**Selection of a crystal with a prescribed ionisation energy from films that contain oxygen**

This record addresses the following question: which of 8 films that contain oxygen has an ionisation energy of 6.864 eV, within 0.080 eV? The ionisation energy is calculated for one candidate at a time with PBE in Quantum ESPRESSO 7.5.

Earlier calculations give the following values of mean nearest-neighbour distance for the candidates.

| candidate | crystal structure | film | mean nearest-neighbour distance (Å) |
|---|---|---|---|
| MgO(001) | rock salt | 12.8 Å | 2.121 |
| MgZnO2(010) | C2/m | 6.1 Å | 2.006 |
| Lu2Sc2SeO5(001) | – | 12 Å, Se at the surface | 2.173 |
| LuYV2O8(100) | I-4m2 | 7.1 Å | 1.794 |
| Sr2HfTiO6(100) | I4/m | 8.5 Å | 2.057 |
| HfSnO4(100) | P2_1/m | 11.3 Å | 2.000 |
| Cs6IClO2(11-20) | P-6m2 | 8.1 Å | 2.988 |
| Bi2SeO2(100) | I4/mmm | 3.9 Å | 2.289 |

For films that contain oxygen, earlier results indicate that mean nearest-neighbour distance and ionisation energy mostly move in opposite directions. Candidates with a larger mean nearest-neighbour distance are therefore expected to have a lower ionisation energy. Calculated first, MgZnO2(010) has an ionisation energy of 4.962 eV. Too low, so the search moves to a smaller mean nearest-neighbour distance. LuYV2O8(100), with 1.794 Å, gives 7.369 eV. To bring the result down, a crystal with a larger mean nearest-neighbour distance is chosen, namely HfSnO4(100) at 2.000 Å, and it yields 6.915 eV. The result is close enough to 6.864 eV, so this is the crystal that was looked for. The search took three runs.